**Steering the refractive index of WTeS (R3m) with the pressure**

The refractive index of WTeS (R3m) should come to 3.94, within 0.01. The question is which pressure achieves this, and PBE+D3(BJ) calculations in VASP settle it. The calculations could be run only at 0, 1, 2 and 4 GPa.

The search begins at 0 GPa, which gives 3.87. Starting at one end of the range gave a value below the target. The search can now only go in one direction. It continues with 2 GPa. The result there is 3.97. A linear estimate from the last two runs puts the target near 1.4 GPa. We run at 1 GPa, the nearest setting. The result is 3.92. Here the search comes up empty. The target of 3.94 falls between the results of the neighbouring settings 1 GPa and 2 GPa. Neither one is close enough. 1 GPa comes nearest, with 3.92. Interpolating in a straight line suggests the target would be reached at about 1.4 GPa.